The question was at which biaxial strain in the (010) plane the strain normal to the plane of KInP2S7 (C2) would reach 0.880 %, within 0.200 %, and we answered it with PBEsol calculations in VASP. Only the settings -3, -1.5, +1.5 and +3 % are admissible for the calculations.

To begin with we ran at +1.5 %, and the result was -0.741 %. Since a crystal that is stretched in a plane usually gets thinner across it, and our value was too low, we went to -3 % next. It came out at 1.828 %. From the last two runs, a linear estimate gave about -1.3 %. We could not run exactly there, so we took -1.5 % and got 0.900 %. This result was close enough to the target of 0.880 %, and the search ended after three runs.